The task: find the biaxial strain in the (111) plane at which Ag (fcc) has a strain normal to the plane of −0.7 %, within 0.1 %. We use MACE-MPA-0 in MACE 0.3.16 for each run. The calculations can be done at -1.5, -0.75, +0.75 and +1.5 %. No other settings are available.

The first try is at −1.5 %, and it gives 1.2 %. The last value was too high. Since a crystal that is stretched in a plane usually gets thinner across it, the right move is toward −0.75 %. The result there is 0.6 %. Draw a straight line through the last two results. It hits the target near +0.87 %. We run at +0.75 %, the closest setting we have, and get −0.6 %. That is within the tolerance, so the search stops here.

Here are all the runs from above, in the order in which they were done.

| strain (%) | normal strain (%) |
|---|---|
| −1.5 | 1.2 |
| −0.75 | 0.6 |
| 0.75 | −0.6 |